**In-plane stress of Ge3SnTe2Se2 (Cm) tuned by biaxial strain in the (010) plane**

Goal: an in-plane stress of -1.376 GPa (within 0.100 GPa) for Ge3SnTe2Se2 (Cm), to be reached by adjusting the biaxial strain in the (010) plane. All runs used PBEsol in the unnamed code. Runs were possible only at -2.4, -1.2, +1.2 and +2.4 %.

The series began at -1.2 %, with a result of -0.185 GPa. Result too high. Because more stretching needs more tensile stress, the search moved to -2.4 %, which returned -1.335 GPa. That met the target within the tolerance. The search was closed after two runs.